Using PBEsol in GPAW, the minimum direct gap was computed candidate by candidate to find, among 15 crystals of space group I-4, one at 1.83 eV within 0.10 eV. Structural relaxation had been performed beforehand with PBE. For all candidates, the mean atomic mass was available beforehand and is listed below.

```json
[
  {"candidate": "AlGa4As5", "mean atomic mass (u)": 68.0},
  {"candidate": "SiGeO4", "mean atomic mass (u)": 27.5},
  {"candidate": "SrCaTiSnO6", "mean atomic mass (u)": 39.0},
  {"candidate": "BaSrZrSnO6", "mean atomic mass (u)": 53.1},
  {"candidate": "BaSrHfSnO6", "mean atomic mass (u)": 61.8},
  {"candidate": "SiGeSn2O8", "mean atomic mass (u)": 38.8},
  {"candidate": "CaTiSnPbO6", "mean atomic mass (u)": 51.0},
  {"candidate": "AlGa4P5", "mean atomic mass (u)": 46.1},
  {"candidate": "SnSiO4", "mean atomic mass (u)": 35.1},
  {"candidate": "ZrHfSiGeO8", "mean atomic mass (u)": 41.5},
  {"candidate": "Ga2CdSe4", "mean atomic mass (u)": 81.1},
  {"candidate": "MgCu2SnS4", "mean atomic mass (u)": 49.8},
  {"candidate": "Zr2SiGeO8", "mean atomic mass (u)": 34.3},
  {"candidate": "MgZnCd2Te4", "mean atomic mass (u)": 103.1},
  {"candidate": "SiGe5N8", "mean atomic mass (u)": 35.9}
]
```

For crystals of space group I-4, earlier results indicated that the minimum direct gap was mostly smaller when the mean atomic mass was higher. The choice of candidates followed this trend.

For MgCu2SnS4, calculated first, the minimum direct gap came out as 0.22 eV.

To raise the result, we selected SiGeO4, whose mean atomic mass of 27.5 u was lower, and obtained 4.65 eV.

A linear estimate based on the last two results gave a mean atomic mass of about 41.7 u. The candidate ZrHfSiGeO8, with 41.5 u, was closest and resulted in 4.12 eV.

The value lay above the target, and the search moved to a higher mean atomic mass. The candidate AlGa4P5, with a mean atomic mass of 46.1 u, gave 1.86 eV.

The search among crystals ended here, as this candidate matched the target within the tolerance.